Finding the biaxial strain in the (010) plane that gives LaTi3Si4 (Pm) the wanted density

Here's a search for the biaxial strain in the (010) plane at which LaTi3Si4 (Pm) has a density of 4.709 g/cm³ (tolerance 0.010 g/cm³). All runs are MACE-MPA-0, done in MACE. We can only run at -3.6, -2.4, -1.2 and 0 %, which means the closest match among those is the best we can report.

At 0 %, the first calculation comes out at 4.641 g/cm³.

The current value is too low, and stretching a crystal usually lowers its density. That makes -2.4 % the sensible next step. It gave 4.776 g/cm³.

A straight line through the last two runs hits the target at about -1.2 %. The nearest setting available is -1.2 %, which gives 4.711 g/cm³.

Good enough, as it's inside the tolerance, and the search ends there.

The table below gathers every run from the steps above, in chronological order.

```
strain (%)  density (g/cm³)
0                     4.641
-2.4                  4.776
-1.2                  4.711
```